We are looking among 14 chlorine-doped crystals for one with a maximum gap near the Fermi level of 2.486 eV, give or take 0.100 eV. Candidates are calculated one by one with PBEsol in the unnamed plane-wave code.

We already have the distance to the site's neighbours of every candidate from earlier calculations. The table sums it up.

```
candidate,crystal structure,defect,mean distance to neighbours (Å)
Ni2SiO4,spinel,"Cl-doped, cell of 28 atoms",2.1429
TaAlO4,C2/m,"Cl-doped, cell of 36 atoms",2.4680
Al2Ga2GeO8,C2/m,"Cl-doped, cell of 26 atoms",2.4756
CaCO3,R-3c,"Cl-doped, cell of 40 atoms",2.3630
Ba2ZrSnO6,P4/mmm,"Cl-doped, cell of 40 atoms",2.4748
CdCuAgSiS4,I-4,"Cl-doped, cell of 32 atoms",2.8353
ZnCdHgS3,Cm,"Cl-doped, cell of 36 atoms",2.7592
Zn5Cd2Se2S5,R3m,"Cl-doped, cell of 42 atoms",2.6413
WMoS4,–,"Cl-doped, sheet, cell of 36 atoms",2.4751
SiGeO4,C2,"Cl-doped, cell of 36 atoms",2.2147
Mg2SeS,P-4m2,"Cl-doped, cell of 32 atoms",2.6394
BiFeO3,R3c,"Cl-doped, cell of 30 atoms",2.6784
LaGaS2O,Pbcm,"Cl-doped, cell of 40 atoms",2.5194
NbAlO4,Pbcn,"Cl-doped, cell of 48 atoms",2.3574
```

For chlorine-doped crystals, earlier results point to a trend: as the distance to the site's neighbours goes up, the maximum gap near the Fermi level mostly goes down. So a larger distance to the site's neighbours suggests a smaller maximum gap near the Fermi level, and we pick accordingly. We start with Cl-doped CdCuAgSiS4. Its maximum gap near the Fermi level is 0.778 eV. The result is below target, so a smaller distance to the site's neighbours is called for. Cl-doped Al2Ga2GeO8 has 2.4756 Å and comes out at 2.447 eV. That matches the target of 2.486 eV, and the search ends with this crystal.